We searched 9 films that contain palladium for a density of states near the Fermi level of 0.323 states/eV per atom within 0.030 states/eV per atom, running r2SCAN in the unnamed plane-wave code on one candidate at a time. The mean nearest-neighbour distance of each candidate was known from earlier calculations:

```
candidate         crystal structure                     film  mean nearest-neighbour distance (Å)
AuPdSn2(11-20)                    –   8 Å, Sn at the surface                                2.715
Pd2SiGe(010)                 Pmc2_1                   18.8 Å                                2.449
AlGaPd16(001)                     –   8 Å, Ga at the surface                                2.659
Ta5Nb3Pd(100)                     –  10 Å, Nb at the surface                                2.708
PdPtSiGe(010)                Pmc2_1                   18.3 Å                                2.445
ZnPd(101)                         –   9 Å, Zn at the surface                                2.592
Ni2Pd3PtSi3(010)               Amm2                   21.1 Å                                2.347
AuPd(110)                    P4/mmm                    6.0 Å                                2.822
Pd2Pt(001)                   I4/mmm                    5.9 Å                                2.744
```

Among films that contain palladium, earlier results had shown that the density of states near the Fermi level was mostly higher where the mean nearest-neighbour distance was larger. We used this to pick candidates.

The density of states near the Fermi level of Pd2Pt(001), the first candidate, was 2.042 states/eV per atom.

The result was above the target, so Ni2Pd3PtSi3(010) came next, at a smaller mean nearest-neighbour distance of 2.347 Å. It gave 0.241 states/eV per atom.

The result was below the target, so PdPtSiGe(010) came next, at a larger mean nearest-neighbour distance of 2.445 Å. It gave 0.325 states/eV per atom.

This crystal was the one sought, which ended the search.